**Screening crystals that contain potassium by band gap**

Which of 13 crystals that contain potassium has a band gap of 0.984 eV, within 0.100 eV? We answer this by calculating the band gap with r2SCAN in GPAW 26.7.0, one candidate after the other. We did not relax the structures with the same method: that step was done with PBE.

We already have the mean atomic mass for all candidates, as listed here.

| candidate | mean atomic mass (u) |
|---|---|
| K2NbSbO6 (Fm-3m) | 39 |
| K3Cr2AgO8 (P-3m1) | 33 |
| KNaNbSbO6 (F-43m) | 37 |
| CsKAu2 (P4/mmm) | 141 |
| KLaHf2O6 (Fm-3m) | 63 |
| K2Au2I3Cl3 (Fmm2) | 96 |
| CsKSe3 (Cmc2_1) | 82 |
| KZnF3 (cubic perovskite) | 32 |
| K2AgAs (Cmcm) | 65 |
| KNaTaNbO6 (R3) | 43 |
| KLaTi2O6 (Amm2) | 37 |
| K2NiF6 (Fm-3m) | 28 |
| CsK3Ag2Bi2 (Pm) | 110 |

To choose the next candidate, the workflow relies on earlier results for crystals that contain potassium: in these, a higher mean atomic mass mostly comes with a smaller band gap.

Our first calculation, for K2AgAs, gives a band gap of 1.437 eV. The target lies below this result, so the search continues with CsKSe3, which has a higher mean atomic mass of 82 u. It yields 1.024 eV. This crystal therefore meets the target of 0.984 eV, and the search is complete after two runs.